# Control of the lattice parameter a of HfSnSe2S2 (single layer) by way of the share of S replaced by Te

This search looks for the share of S replaced by Te at which the lattice parameter a of HfSnSe2S2 (single layer) equals 3.88 Å, with a tolerance of 0.01 Å. The calculations are done with SevenNet-l3i5 in SevenNet 0.13.0. Calculations are available only at 0, 25, 50, 75 and 100 %.

The first run, at 0 %, gives 3.74 Å.

A value too low at the extreme setting leaves settings on one side only. Of these, 50 % comes next. Its result is 3.85 Å.

By a linear estimate from the two most recent runs, the target lies at about 64 %. At 75 %, the nearest available setting, the result is 3.88 Å.

This meets the tolerance. The search is complete.